## Search over pressure for a chosen density of TaNb2VO10 (Pm)

Search over pressure for TaNb2VO10 (Pm): the density should come to 5.44 g/cm³ within 0.02 g/cm³. Calculations: PBEsol, VASP. Calculations can be done at 0, 4, 8 and 12 GPa only.

First run at 0 GPa: 5.12 g/cm³.

So far the result is too low. Because pressure raises the density, the search moves to 8 GPa. The result there is 5.35 g/cm³.

On a straight line through the last two runs, the target falls at about 11.1 GPa. The run at 12 GPa, closest to that, gives 5.44 g/cm³.

That is near enough to 5.44 g/cm³, so the search ends after three runs.